A target volume per atom among crystals of four elements

We are looking for a crystal among 12 crystals of four elements whose volume per atom is 28.4 Å³ to within 0.8 Å³. The volume per atom is calculated for one candidate after another, using BEEF-vdW in VASP. For each candidate we already know the mean atomic mass, as the following table shows.

| candidate | structure | mean atomic mass (u) |
|---|---|---|
| TaNbVN3 | P-6 | 61.1 |
| Cu4SiGeTe6 | Cm | 93.4 |
| CdAu2GeS4 | Amm2 | 88.4 |
| Cu2HgSnTe4 | Ama2 | 119.6 |
| Hg2GeSnP4 | I-4 | 89.6 |
| ZnCdC2N4 | P-3m1 | 32.2 |
| Cu2ZnSnS4 | I-42m | 54.9 |
| TiCu2HgTe4 | I-42m | 110.7 |
| MgBePb2As4 | I-4 | 93.4 |
| BaNaNb2O6 | P4/mmm | 44.2 |
| ZrHf2W3N6 | P3 | 90.3 |
| In5SbP2N2 | R3m | 78.6 |

Earlier results for crystals of four elements show that those with a higher mean atomic mass mostly have a larger volume per atom. We used this to guide our choice of candidates. The calculation for TaNbVN3, the first candidate, gives 10.8 Å³. We need to bring the value up, so the next crystal should have a higher mean atomic mass. We pick Cu2HgSnTe4 (119.6 u) and get 32.2 Å³. The last two results define a straight line, which meets the target at a mean atomic mass of about 109.2 u. Of the remaining candidates, TiCu2HgTe4 with 110.7 u is nearest to this, and it gives 30.6 Å³. We need to bring the value down, so the next crystal should have a lower mean atomic mass. We pick Cu4SiGeTe6 (93.4 u) and get 28.0 Å³. That matches the target of 28.4 Å³, and so this crystal is the one sought. The search took four runs in total.